Which of 12 crystals of three elements has a density of states near the Fermi level of 0.26 states/eV per atom, within 0.02 states/eV per atom? The density of states near the Fermi level is calculated with rSCAN in Quantum ESPRESSO 7.5, one candidate at a time. A relaxation with PBEsol preceded these calculations and provided the crystal structures.

The following table gives the known mean atomic mass of each candidate.

| candidate | structure | mean atomic mass (u) |
|---|---|---|
| NbAlC2 | P-6m2 | 35.98 |
| Ti2HgN2 | P4mm | 64.87 |
| Co2PdPt | Pmmm | 104.84 |
| TaSiC2 | P6_3mc | 58.26 |
| ZrCrMo2 | P2/m | 83.78 |
| Mn3Ni2Pt3 | P4mm | 108.43 |
| WMoN2 | P6_3/mmc | 76.95 |
| ZrTaSi4 | F222 | 64.09 |
| WMoN2 | P-3m1 | 76.95 |
| Al2NiPt | Pmn2_1 | 76.93 |
| Mg2CuO3 | Immm | 26.69 |
| Cu2AgAu | Pmm2 | 107.98 |

We can be guided by a trend seen before in crystals of three elements: those with a higher mean atomic mass mostly have a higher density of states near the Fermi level.

A calculation for Ti2HgN2 comes first and yields 0.44 states/eV per atom. The result is above the target. The next candidate should have a lower mean atomic mass, so we take NbAlC2 (35.98 u) and obtain 0.25 states/eV per atom. Since this crystal meets the target, the search is finished after two runs.